Which share of Ge replaced by B gives Ge (diamond) the density of states near the Fermi level I want

The question here is which share of Ge replaced by B gives Ge (diamond) a density of states near the Fermi level of 0.15 states/eV per atom, within 0.01 states/eV per atom. I calculated it with PBEsol in VASP. The only settings available for runs are 0, 3.12, 6.25 and 12.5 %.

First run: 3.12 %, result 0.11 states/eV per atom. The result is too low. I made a second run at 12.5 % to find the direction, and it gives 0.28 states/eV per atom. By a straight line through the two latest results the target lies at about 5.3 %. At 6.25 %, the closest available, I get 0.15 states/eV per atom. That is within the tolerance, so the search ends here.